The problem is to find which of 12 crystals of three elements has a maximum zone-centre phonon frequency without LO shift of 635 cm⁻¹, within 20 cm⁻¹. The maximum zone-centre phonon frequency without LO shift is calculated with rVV10 in Quantum ESPRESSO, for one candidate at a time. For each candidate, the mean nearest-neighbour distance has already been calculated. The table gives these values.

```
candidate          mean nearest-neighbour distance (Å)
Rb2CaH4 (I4/mmm)                                2.4204
Al2PN (R3m)                                     2.0504
Sc2Ge2Te5 (P-3m1)                               2.9585
Pb2SeS (P4/nmm)                                 3.0181
WMoS4 (P-6m2)                                   2.4377
Ge2Sb2Te5 (P-3m1)                               3.0443
TiPBr (P-6m2)                                   2.5352
GeSb2S4 (R3m)                                   2.6918
WMoTe4 (P-6m2)                                  2.7757
SrRu2O6 (P-31m)                                 2.0233
GeBi2Te4 (R-3m)                                 3.0936
Y2Ge2Te5 (P-3m1)                                3.0336
```

The choice is guided by a tendency seen in earlier results for crystals of three elements: a larger mean nearest-neighbour distance mostly goes with a lower maximum zone-centre phonon frequency without LO shift. For WMoS4, the first candidate, the maximum zone-centre phonon frequency without LO shift is found to be 445 cm⁻¹. The result falls short of the target. We therefore turn to Al2PN, whose mean nearest-neighbour distance is smaller at 2.0504 Å, and obtain 623 cm⁻¹. This meets the requirement, and the search is complete after two runs.